Al6AsP5 (P3m1): the biaxial strain in the (0001) plane required for a given volume per atom

The biaxial strain in the (0001) plane at which the volume per atom of Al6AsP5 (P3m1) reaches 21.7 Å³, within 0.1 Å³, was determined by calculations with GFN1-xTB in tblite. The settings at which runs are possible are limited to -1, 0, +1 and +2 %.

A value of 21.5 Å³ was obtained from the first run, at 0 %.

Because the result so far was too low and stretching a crystal usually gives it more volume, +1 % was chosen next. It gave 21.8 Å³.

The target of 21.7 Å³ is met within the tolerance, so no further runs were needed.